The task: find the biaxial strain in the (010) plane at which the band gap of ZrHf3O8 (C222) comes to 4.377 eV, within 0.020 eV. The runs use PBEsol in Quantum ESPRESSO. Each run must use one of the listed settings. These are -1, 0, +1 and +2 %.

At -1 %, the first run gives 4.423 eV. Because the first run sat at the end of the range and came out too high, only one side can be searched. +1 % is tried next. It yields 4.180 eV. One side of the target is at -1 %, the other at +1 %. The run at 0 %, between them, gives 4.299 eV. The search ends without a match. Settings -1 % and 0 % are neighbours, and 4.377 eV falls between their results. Both miss the tolerance. Of the two, -1 % comes closest at 4.423 eV. Linear interpolation puts the target near -0.6 %.

All runs so far appear in the next table. They are given in the order in which they were made.

\begin{tabular}{lr}
\hline
strain (\%) & band gap (eV) \\
\hline
-1 & 4.423 \\
1 & 4.180 \\
0 & 4.299 \\
\hline
\end{tabular}